Using r2SCAN in the unnamed plane-wave code, the mean nearest-neighbour distance is calculated for one candidate after another, in order to find which of 12 crystals that contain niobium reaches 1.88 Å within 0.03 Å.

Already known for all candidates is the mean atomic mass, listed in the table below.

| candidate | mean atomic mass (u) |
|---|---|
| LuNbGe2O8 (I-4m2) | 45.1 |
| TiNb3Ru5W (Pm) | 101.6 |
| HfTaNb2N4 (P3m1) | 75.2 |
| NbMoN2 (R-3m) | 54.2 |
| NbVN2 (P3m1) | 43.0 |
| Nb2AlN (P6_3/mmc) | 56.7 |
| Sr2NbGaO6 (Fm-3m) | 43.4 |
| Ti2NbPbO6 (P4/mmm) | 49.2 |
| Ta2NbVN4 (Pmm2) | 70.2 |
| Hf2Ti2NbC5 (Imm2) | 60.6 |
| NbFeSb (half-Heusler) | 90.2 |
| TaNbP2O10 (P4mm) | 35.4 |

Since earlier results for crystals that contain niobium show that a higher mean atomic mass mostly accompanies a larger mean nearest-neighbour distance, this relation serves as a guide in choosing among the candidates. The search begins with NbFeSb. Its mean nearest-neighbour distance is calculated to be 2.57 Å. To lower the result, the search moves to a lower mean atomic mass: NbVN2, with 43.0 u, gives 1.90 Å. The result matches the target of 1.88 Å within the tolerance, so this crystal is the one looked for, found after two runs.